### Search over biaxial strain in the (0001) plane for a target mean nearest-neighbour distance of MgZnSe2 (P3m1)

For MgZnSe2 (P3m1), the biaxial strain in the (0001) plane is sought at which the mean nearest-neighbour distance equals 2.4947 Å to within 0.0010 Å. The runs were made in UPET 0.3.1 with PET-MAD-S 1.6. For this question, results can be obtained at -1.6, -0.8, 0, +0.8 and +1.6 % only.

A first run was made at 0 %, giving 2.4876 Å. The result so far is too low. Given that stretching a crystal usually moves its atoms apart, the appropriate next setting is +1.6 %, and the value obtained with it is 2.5011 Å. The linear estimate based on the last two runs is about +0.84 %. Since +0.8 % is the nearest available setting, it was chosen, giving 2.4944 Å. This agrees with the target of 2.4947 Å within the tolerance. The search is therefore completed, after three runs.